### Search for the strain along [001] under uniaxial stress that yields a target effective hole mass in Ge2N2O (Cmc2_1)

This search addresses the strain along [001] under uniaxial stress at which Ge2N2O (Cmc2_1) attains an effective hole mass of 1.57 mₑ (tolerance 0.03 mₑ), using VASP at the LDA+SOC level. Prior to these calculations, all structures were relaxed with r2SCAN. No settings other than -1.5, -1, -0.5 and 0 % were available for the calculations.

At -1 %, a value of 1.72 mₑ is obtained. The result is too high. Since a single run does not indicate which direction to take, a further calculation at -0.5 % is made, yielding 1.57 mₑ. The target of 1.57 mₑ is thus met within the tolerance, and no further runs were required.